**Screening crystals that contain nickel by mean nearest-neighbour distance**

I searched 13 crystals that contain nickel for a mean nearest-neighbour distance of 2.555 Å, with a tolerance of 0.007 Å, calculating one candidate at a time with MACE-MPA-0 in MACE 0.3.16. The table below gives the known mean atomic mass of each candidate.

| candidate | structure | mean atomic mass (u) |
|---|---|---|
| NiCu2Ru | R3m | 71.7 |
| Fe2Ni3Pt3 | Cmmm | 109.1 |
| Co4NiSi10 | R-3m | 38.4 |
| CoNi6Pd | Pmm2 | 64.7 |
| Fe4CoNi | Amm2 | 56.8 |
| AlNiCu | Cm | 49.7 |
| Co2NiPd | R-3m | 70.7 |
| MnFe2Ni9 | P-3m1 | 57.9 |
| CoNi3 | Cu3Au type | 58.8 |
| NiPtAsI | P3m1 | 113.9 |
| Ni4CuPdSn2 | R-3m | 80.3 |
| CoNi2Pt | P4mm | 92.8 |
| NiRuGe2 | Pmn2_1 | 76.3 |

Among crystals that contain nickel, a higher mean atomic mass has mostly gone with a larger mean nearest-neighbour distance in earlier results. I relied on that when picking candidates.

1. First I calculated Co2NiPd and got 2.507 Å.
2. That is too low. The next candidate has a higher mean atomic mass. It is Ni4CuPdSn2, at 80.3 u, and it gives 2.559 Å.

This crystal is the one I was searching for.